Which of 10 crystals of space group P4/nmm has a volume per atom of 28.5 Å³, to within 0.7 Å³? The volume per atom is calculated with PBE in VASP 6.6.1, one candidate at a time.

Each candidate's mean atomic mass is available in advance, and the values are set out below.

<table>
<tr><th>candidate</th><th>mean atomic mass (u)</th></tr>
<tr><td>SnPbF</td><td>114.97</td></tr>
<tr><td>NiSi2</td><td>38.29</td></tr>
<tr><td>Ta2C</td><td>124.64</td></tr>
<tr><td>VH</td><td>25.98</td></tr>
<tr><td>NbC2</td><td>38.98</td></tr>
<tr><td>TaOF</td><td>71.98</td></tr>
<tr><td>SnTe</td><td>123.16</td></tr>
<tr><td>ZrSnI</td><td>112.28</td></tr>
<tr><td>SiSb2</td><td>90.54</td></tr>
<tr><td>TaGeI</td><td>126.83</td></tr>
</table>

For crystals of space group P4/nmm, earlier results indicate that the volume per atom is mostly larger where the mean atomic mass is higher. We let this steer the search.

The first candidate is NiSi2, whose volume per atom comes out at 12.9 Å³. Too low, so a higher mean atomic mass is wanted. We take ZrSnI (112.28 u), which yields 28.0 Å³. So this is the crystal we were seeking, and no further candidates need be examined.